The question is which of 15 crystals of space group Amm2 has a mean nearest-neighbour distance of 2.50 Å, within 0.01 Å. The mean nearest-neighbour distance is calculated for one candidate at a time with PET-OMat-S in UPET. For all candidates the mean atomic mass is known in advance:

| candidate | mean atomic mass (u) |
|---|---|
| Ta3WMo2 | 153.10 |
| Al2Sb2AsP3 | 58.17 |
| Ni3Ag3Sn2 | 92.14 |
| Zr2VW3Si3 | 96.57 |
| ZrTa5NiGe2 | 133.33 |
| Pd5PtSi3 | 90.16 |
| Al2CuRu | 54.64 |
| GaIn3Ag3Au | 116.85 |
| Ni3Ru7 | 88.36 |
| Sc2ZrHf5N2 | 110.16 |
| Ni2AsP | 55.82 |
| Co3PtRu2Si3 | 73.14 |
| Na5LiS6 | 26.19 |
| Al2In2As3P | 67.42 |
| In8As5P3 | 86.63 |

The choice is guided by earlier results for crystals of space group Amm2. In these, crystals with a higher mean atomic mass mostly also have a larger mean nearest-neighbour distance. The first candidate is GaIn3Ag3Au, and its mean nearest-neighbour distance comes out as 2.93 Å. The result is above the target. I turn to a crystal with a lower mean atomic mass, Na5LiS6 (26.19 u), which gives 2.49 Å. That matches the target of 2.50 Å, and the search stops after two runs.